We used UPET with PET-OMAD-S to work out which biaxial strain in the (001) plane gave K3TaO8 (I-42m) a density of 3.999 g/cm³, allowing 0.007 g/cm³ either way. Only the settings -1.5, -0.75, 0, +0.75 and +1.5 % are admissible for the calculations.

At 0 %, the starting point, the calculation gave 3.940 g/cm³. Since stretching a crystal usually lowers its density, and our value was too low, we went to -1.5 % next. It came out at 4.003 g/cm³.

The run at -1.5 % gave 4.003 g/cm³, which met the target of 3.999 g/cm³. In all we had made two runs. Between the runs, an interpolation put exactly 3.999 g/cm³ at roughly -1.405 %.